Target: an effective electron mass of 0.104 mₑ within 0.020 mₑ, among 11 crystals of three elements. Each candidate is calculated in turn with PBEsol+D3(BJ) in Quantum ESPRESSO. Prior structure relaxation: PBEsol.

Earlier calculations give the minimum direct gap of each candidate:

```
candidate         minimum direct gap (eV)
CdAl2O4 (spinel)                      2.7
Al5C3N (P6_3mc)                       1.5
Ga6As5P (P3m1)                        0.6
SnSiO4 (P2_1)                         3.2
CaCd2P2 (P-3m1)                       0.9
KLaS2 (R-3m)                          2.8
Mg8SeS7 (P3m1)                        2.7
MgZn2O3 (Cmc2_1)                      1.4
CaBe2P2 (P-3m1)                       1.3
NaInO2 (R-3m)                         2.1
KLaO2 (R-3m)                          3.8
```

In earlier results for crystals of three elements, minimum direct gaps and effective electron masses mostly rise together: a larger minimum direct gap usually means a larger effective electron mass. This guides the choice.

First candidate: CaBe2P2, 0.422 mₑ. The result is too high, which points to a smaller minimum direct gap. The next candidate is therefore Ga6As5P, with a minimum direct gap of 0.6 eV, and it gives 0.039 mₑ. A straight line through the last two results puts the target at a minimum direct gap of about 0.7 eV. Nearest among those left is CaCd2P2 (0.9 eV), giving 0.107 mₑ. Close enough to 0.104 mₑ, so this is the crystal sought.